Exercise: the strain along [0001] under uniaxial stress that gives Ti3GeO8 (P312) a chosen maximum zone-centre phonon frequency without LO shift

Exercise: at which strain along [0001] under uniaxial stress does the maximum zone-centre phonon frequency without LO shift of Ti3GeO8 (P312) reach 1028.9 cm⁻¹, within 3.0 cm⁻¹? Calculations with PET-OMat-S+D3(BJ) in UPET 0.3.1 answer this. Only the settings -4.5, -3, -1.5 and 0 % can be used for runs.

A first run at -3 % yields 1035.2 cm⁻¹.

This is too high, and one run cannot show which way to go, so a second run is made at 0 %. It gives 1006.3 cm⁻¹.

Between -3 % and 0 % the result crosses the target, so the next setting is -1.5 %. It gives 1020.9 cm⁻¹.

Between -3 % and -1.5 % the result passes 1028.9 cm⁻¹, but no available setting lies within the tolerance. Best: -3 %, giving 1035.2 cm⁻¹. A straight line through the two results gives about -2.3 % for 1028.9 cm⁻¹.